We search 8 crystals of space group Pmc2_1 for one with a volume per atom of 20.96 Å³ to within 0.60 Å³. Candidates are calculated one after another using MACE-MPA-0+D3(BJ) in MACE.

The table below lists the known mean atomic mass of every candidate.

```
candidate  mean atomic mass (u)
Ga2SbAs                   84.03
Ga2SbP                    73.05
Sb4Se3S3                  82.01
Mo2SeS3                   61.18
Sb2SeSI2                 101.39
SrH4O3                    17.46
HfTiO4                    48.39
MgZnSnO4                  38.91
```

Among crystals of space group Pmc2_1, a higher mean atomic mass has mostly gone together with a larger volume per atom in earlier results, and the choice of candidates is guided by this. The search begins with Sb4Se3S3. Its volume per atom is 25.48 Å³. With the result above the target, we continue with Mo2SeS3, whose mean atomic mass is lower at 61.18 u. It gives 18.30 Å³. A straight line through the last two results puts the target at a mean atomic mass of about 68.90 u. Of the crystals left, Ga2SbP comes nearest, with 73.05 u, and gives 24.22 Å³. The search ends here without a match for the target of 20.96 Å³. The results obtained so far, read alongside the guiding rule, indicate that the wanted crystal should have a mean atomic mass between 61.18 u and 73.05 u. No candidate that remains untried has a mean atomic mass in this interval. Of the crystals computed, Mo2SeS3 came closest, with a value of 18.30 Å³.